This entry searches 9 crystals that contain boron for a band gap of 1.805 eV, allowing a deviation of 0.100 eV. Each candidate is calculated separately with PBEsol+D3(BJ) in SIESTA. All structures used here were first relaxed with PBEsol. The following table gives the mean atomic mass of every candidate, which is available beforehand:

```
candidate   structure  mean atomic mass (u)
AlB3N4             Pm                    14
AlInB6N8           Cm                    20
AlB2N3          I-4m2                    15
GaB2Sb3            Cc                    76
AlBAs2          P-4m2                    47
Ga2BP3           Imm2                    41
GaBSbP           P3m1                    58
LaBO3            Pnma                    40
Al2B2SbAs3         Cm                    53
```

Among crystals that contain boron, a higher mean atomic mass has generally gone together with a smaller band gap in earlier results, and the search makes use of this. The search begins with AlB3N4. Its band gap is calculated to be 2.582 eV. Being too high, this result points to a crystal with a higher mean atomic mass. The choice falls on AlInB6N8 (20 u), which yields 1.859 eV. This crystal is the one sought, and the search concludes after two runs.